**Finding the biaxial strain in its plane that gives BiSbTe3 (single layer) the electron affinity I want**

The question is at which biaxial strain in its plane the electron affinity of BiSbTe3 (single layer) reaches 4.44 eV, within 0.02 eV, and PBEsol+D3 calculations in GPAW are used to find it. Keep in mind that the available settings are limited to 0, +0.8, +1.6 and +2.4 %.

Starting at 0 %, the calculation yields 4.31 eV. The first run used the setting at the very end of the range, and its result was too low, so the search continued with the settings on the only side left, beginning with +0.8 %. It gave 4.43 eV. That falls within the tolerance, so no further runs are needed.